## Picking out a crystal with the right volume per atom from crystals of three elements

Our goal is a crystal with a volume per atom of 14.187 Å³, within 0.800 Å³, chosen from 11 crystals of three elements. The calculations use PBEsol+U in VASP 6.6.1, and we run them for one candidate at a time.

The table below lists the mean atomic mass of each candidate, which is already known:

| candidate | mean atomic mass (u) |
|---|---|
| Eu2TeS (P4/mmm) | 115.90 |
| MnCdTe2 (P-4m2) | 105.64 |
| MgZnO2 (P-6m2) | 30.42 |
| CrPbO3 (cubic perovskite) | 61.44 |
| Mg3Cu2O5 (I4/mmm) | 28.00 |
| CsZnF3 (cubic perovskite) | 51.06 |
| BiFeO3 (R3c) | 62.56 |
| VRuO4 (Cmmm) | 36.00 |
| FeSbI (Pmn2_1) | 101.50 |
| SiGeO4 (Cmmm) | 27.45 |
| HfSnO4 (Cmmm) | 60.20 |

When we choose among the candidates, a pattern from earlier results helps. In crystals of three elements, those with a higher mean atomic mass mostly also have a larger volume per atom.

We start with MnCdTe2, whose volume per atom comes out as 33.261 Å³.

To bring the value down, a crystal with a lower mean atomic mass is needed. VRuO4, with a mean atomic mass of 36.00 u, gives 10.006 Å³.

A straight line through the last two results puts the target at a mean atomic mass of about 48.52 u. Of the candidates left, CsZnF3 comes nearest, with 51.06 u, and it gives 14.424 Å³.

Because this result is within the tolerance, this crystal is the one we were looking for.